The aim is the share of Sn replaced by Ge at which BaSn3 (P6_3/mmc) has a density of states near the Fermi level of 0.393 states/eV per atom, to within 0.006 states/eV per atom. Calculations use r2SCAN in VASP. The structures used here had earlier been relaxed with LDA. Only the settings 0, 16.7, 66.7, 83.3 and 100 % are available for calculation, and no values in between can be run.

The search begins at 0 %, with a result of 0.410 states/eV per atom.

The opening run, at the extreme setting, gave a value above the target. That leaves settings on a single side, and 16.7 % came next, with a result of 0.396 states/eV per atom. That result is within the tolerance, and the search stops after two runs.